We search for the thickness of a film with (110) faces that brings the surface energy of TiO2 (I4_1/amd) to 1.6 J/m² within 0.1 J/m², using PBEsol in the unnamed code. The available runs cover 4, 6.7, 9.3 and 12 Å and no settings in between.

The first run, at 9.3 Å, gives 1.3 J/m².
The value falls short of the target. A single run gives no direction, so we try 6.7 Å next and get 1.4 J/m².
We need to go further in the same direction and run 4 Å, which returns 1.6 J/m².
That result meets the tolerance, and the search ends after three runs.